Problem: for BaSrZr2O6 (Amm2), which biaxial strain in the (010) plane brings the volume per atom to 14.40 Å³ within 0.06 Å³? Each trial is a PET-OMat-S calculation in UPET 0.3.1. Only the settings -3, -1.5, 0, +1.5 and +3 % can be used for runs.

A first run at 0 % yields 14.87 Å³.

So far the result is too high, and stretching a crystal usually gives it more volume. This points to -3 %, which gives 14.29 Å³.

The target lies between the results at -3 % and 0 %, so -1.5 %, between the two, comes next. It gives 14.58 Å³.

No setting meets the tolerance. The target 14.40 Å³ lies between the results for the neighbours -3 % and -1.5 %, but neither is close enough. The nearer is -3 %, with 14.29 Å³, and a straight line between the two reaches 14.40 Å³ at about -2.4 %.